Goal of this workflow: among 10 crystals of space group P4/mmm, find one whose mean nearest-neighbour distance is within 0.02 Å of 2.70 Å. The candidates are calculated one at a time in UPET 0.3.1 at the PET-OMAD-S level. For every candidate the mean atomic mass is known in advance, as shown here.

| candidate | mean atomic mass (u) |
|---|---|
| Cs2InAuI6 | 133.90 |
| Nb2CuRu | 87.61 |
| ScZrN2 | 41.05 |
| TiRh2W | 109.38 |
| ScAlRh2 | 69.44 |
| NbAg | 100.39 |
| AlGeAsSe | 63.38 |
| Y6SiPbC2 | 79.27 |
| ScBN2 | 20.95 |
| Cs2PdCl4 | 73.43 |

The search draws on a trend seen in earlier results for crystals of space group P4/mmm: a higher mean atomic mass mostly comes with a larger mean nearest-neighbour distance.

1. First up is NbAg. The calculation gives a mean nearest-neighbour distance of 2.74 Å.
2. We need to come down, so we try Nb2CuRu, whose mean atomic mass of 87.61 u is lower. The calculation gives 2.71 Å.

Since the value is within the tolerance, this is the crystal the search was meant to find.